Among 9 crystals that contain bismuth, the workflow searches for one with a Young's modulus of 61 GPa within 2 GPa. The Young's modulus is obtained from PBEsol calculations in CP2K 2026.2, one candidate at a time. The following table gives the mean nearest-neighbour distance of the candidates, as obtained in earlier calculations.

| candidate | mean nearest-neighbour distance (Å) |
|---|---|
| InBiN2 (P4/mmm) | 2.47 |
| Bi2SbTe3 (P-3m1) | 3.21 |
| Bi2SeO2 (I4/mmm) | 2.54 |
| VFeBi (half-Heusler) | 2.56 |
| K4Ag2BiAs (Amm2) | 3.04 |
| AlInBiP (R3m) | 2.52 |
| BiSb6As (R3m) | 2.88 |
| La4BiSb3 (Pm-3m) | 3.26 |
| Au2Bi (cubic Laves) | 2.98 |

Among crystals that contain bismuth, a larger mean nearest-neighbour distance has mostly gone with a lower Young's modulus in earlier results. This trend guides the choice of candidates. For the first candidate, Bi2SeO2, the calculation gives 91 GPa. Since the value is too high, a candidate with a larger mean nearest-neighbour distance is chosen next. This is VFeBi, whose mean nearest-neighbour distance is 2.56 Å, and its result is 66 GPa. The last result exceeds the target, so BiSb6As is calculated next, with a larger mean nearest-neighbour distance of 2.88 Å. It gives 62 GPa. The search is complete after three runs, because this crystal matches the target within the tolerance.